Among 11 crystals of space group Cm, one is to be found whose band gap equals 2.07 eV within a tolerance of 0.10 eV. The candidates are calculated one after another, with HSE06 in VASP. Before the values were computed, the structures were relaxed with PBEsol.

The following table gives the known mean atomic mass of every candidate.

\begin{tabular}{lr}
\hline
candidate & mean atomic mass (u) \\
\hline
CsK3Se2S4 & 54 \\
Zn4CdTe5 & 101 \\
NaLaZrHfO6 & 53 \\
ScAl2GaN4 & 28 \\
Ga2In4As3P3 & 76 \\
MgHf2ZnAl8N12 & 35 \\
Cd5HgTe5Se & 123 \\
Al3AsP2 & 36 \\
AlGaInBP4 & 43 \\
CsK3SeS5 & 49 \\
CaZn3O4 & 38 \\
\hline
\end{tabular}

Earlier results for crystals of space group Cm show a tendency for a higher mean atomic mass to go with a smaller band gap, and this tendency guides the search. A first calculation is made for Cd5HgTe5Se, giving 1.15 eV. Since the result falls short of the target, the next candidate should have a lower mean atomic mass. Ga2In4As3P3 is chosen (76 u), and 1.18 eV is obtained. As the result is too low, CsK3Se2S4 is taken next, its mean atomic mass of 54 u being lower. The calculation gives 2.08 eV. Since the target of 2.07 eV is met within the tolerance, this crystal is taken as the answer.